**Matching a prescribed volume per atom within crystals of space group I-4m2 that contain bromine**

Calculations with PET-OMAD-S in UPET, carried out for one candidate at a time, are used to find which of 9 crystals of space group I-4m2 that contain bromine has a volume per atom of 39.98 Å³ within 0.80 Å³.

For each candidate, the mean atomic mass is available in advance:

```
candidate     mean atomic mass (u)
Zn4SbBr2N                     69.6
Ca4SbBr2N                     57.0
CsRbSnI4Br2                  111.6
CsKAgBiI2Br4                 106.2
AlSnBrN2                      50.7
CsRbSnI2Br4                  101.2
Mg4SbBr2N                     49.1
CsKAgBiI4Br2                 115.6
Cd4SbBr2N                     93.2
```

Among crystals of space group I-4m2 that contain bromine, a higher mean atomic mass has in earlier results mostly gone together with a larger volume per atom, and the selection follows this relation.

1. Ca4SbBr2N is taken first and gives 25.72 Å³.
2. Since the result is too low, Cd4SbBr2N is chosen next for its higher mean atomic mass (93.2 u). Its calculation yields 23.25 Å³.
3. The calculation for Cd4SbBr2N contradicts the rule of thumb, moving the result away from the target. Other factors besides the mean atomic mass play a role, and the search continues. As the result falls short of the target, the next candidate has a higher mean atomic mass. This is CsKAgBiI4Br2, at 115.6 u, which gives 39.55 Å³.

With its result inside the tolerance, this crystal is the one sought, and no further candidates are examined.